## Search over biaxial strain in the (001) plane for a target strain normal to the plane in AuTe2I (Pmma)

Our aim was to locate the biaxial strain in the (001) plane at which AuTe2I (Pmma) has a strain normal to the plane of 1.102 %, allowing a deviation of 0.200 %, and we did this through a series of PET-OMat-S calculations in UPET. The calculations could only be carried out at -2.4, -1.2, +1.2 and +2.4 %, so the answer has to be read from these settings.

Our starting point was +2.4 %, where the calculation gave −1.863 %. The value obtained so far was too low, and since a crystal that is stretched in a plane usually gets thinner across it, the search moved to +1.2 %, which gave −1.113 %. A linear estimate from the latest two points places the target at roughly −2.3 %, and the run at the nearest setting, −2.4 %, returned 2.403 %. From a linear estimate based on the last two runs we expected the target at about −1.1 %, so we ran at −1.2 %, the closest setting available, and obtained 1.153 %. This lies within the tolerance, so the search ended here after four runs.